Question: at which biaxial strain in the (0001) plane does the density of Si3Ge2C5 (P3m1) reach 4.128 g/cm³, within 0.020 g/cm³? The answer is obtained from PET-OMat-S calculations in UPET. Calculations are available only at -3, -1.5, 0, +1.5 and +3 %.

The first run, at 0 %, gives 4.312 g/cm³. It is known that stretching a crystal usually lowers its density. As the value so far is too high, the search continued with +1.5 %. The result was 4.196 g/cm³. The straight line through the previous two results meets the target at roughly +2.4 %, so the next run is at +3 %, the closest setting available. It gives 4.086 g/cm³. No setting meets the tolerance. The neighbouring settings +1.5 % and +3 % bracket the target 4.128 g/cm³, but neither result is close enough. The closest is +3 %, with 4.086 g/cm³. Linear interpolation between the two results reaches the target at about +2.4 %.

The table below gives every run in chronological order.

```
strain (%)	density (g/cm³)
0	4.312
1.5	4.196
3	4.086
```